Using UPET with PET-OMAD-S, we search for the biaxial strain in the (001) plane at which HfTi3N2 (Pmn2_1) reaches an in-plane stress of −2.7 GPa, within 0.6 GPa. Calculations are available only at the following settings: -2.4, -1.2, +1.2 and +2.4 %.

At +2.4 %, the first calculation gives 6.4 GPa.

The value so far is too high. Since more stretching needs more tensile stress, the next setting should lie on the side this indicates, so we try +1.2 %. It gives 4.1 GPa.

A straight line through the last two runs reaches the target at about −2.3 %. The nearest available setting is −2.4 %, which gives −4.6 GPa.

A linear estimate from the last two runs puts the target at about −1.6 %. The nearest setting we can use is −1.2 %, and it gives −2.8 GPa.

The search therefore ends after four runs, since the result is within the tolerance.